A target effective hole mass among crystals that contain arsenic

Which of 11 crystals that contain arsenic has an effective hole mass of 3.97 mₑ, within 0.06 mₑ? The effective hole mass is calculated with PBE+D3 in CP2K, one candidate at a time. From earlier calculations, the band gap is known for every candidate:

| candidate | structure | band gap (eV) |
|---|---|---|
| Ga3As2P | P3m1 | 0.534 |
| Al5InAs2P4 | Cm | 1.092 |
| Al5In2As5P2 | R3m | 0.848 |
| Al2InAsP2 | Cm | 1.343 |
| Al5B2As5P2 | R3m | 0.463 |
| Al3SbAsP | P3m1 | 0.607 |
| K4CdAs2 | R-3m | 0.653 |
| K4HgAs2 | R-3m | 0.756 |
| Ba3Zn3As2TeO14 | P321 | 2.055 |
| As4S3O3 | C2 | 2.071 |
| Al2SbAs | P3m1 | 0.313 |

In earlier results for crystals that contain arsenic, band gap and effective hole mass mostly rise together. A candidate with a larger band gap is therefore expected to have a larger effective hole mass. Al5B2As5P2 comes first. Its effective hole mass is 0.25 mₑ. Since the value is too low, Ba3Zn3As2TeO14 is tried next for its larger band gap of 2.055 eV. It gives 3.94 mₑ. That matches 3.97 mₑ within the tolerance. The search stops after two runs.